### Minimum direct gap among sheets that contain selenium

Which of these 11 sheets that contain selenium reaches a minimum direct gap of 1.28 eV? A miss of up to 0.06 eV is allowed. We compute the minimum direct gap of one candidate after another, using PBE+D3(BJ) in GPAW 26.7.0.

Below is the mean nearest-neighbour distance for each candidate. These values come from earlier calculations.

```
candidate                    form  mean nearest-neighbour distance (Å)
GaInSeS      parallel, Se over In                                2.508
Mo2TeSe2S            single layer                                2.493
ZrHfSnSe6                2 layers                                2.660
Sb2Te2Se     parallel, Se over Sb                                2.943
ZrSnSe3S                 2 layers                                2.633
Ga4In2Se3S3          single layer                                2.433
ZnPbTeSe             single layer                                2.694
Ga3InSe4             single layer                                2.498
TiSe2                single layer                                2.549
Ga3InSe2S2               2 layers                                2.421
BiSbSe3      parallel, Se over Sb                                2.857
```

Earlier work on sheets that contain selenium helps here. In those crystals, the minimum direct gap mostly falls as the mean nearest-neighbour distance rises. So we pick candidates accordingly.

1. The first candidate is Sb2Te2Se. Its minimum direct gap comes out at 0.46 eV.
2. The value falls short. We choose ZnPbTeSe next, since its mean nearest-neighbour distance, 2.694 Å, is smaller. It gives 1.24 eV.

That matches 1.28 eV. The search ends after two runs.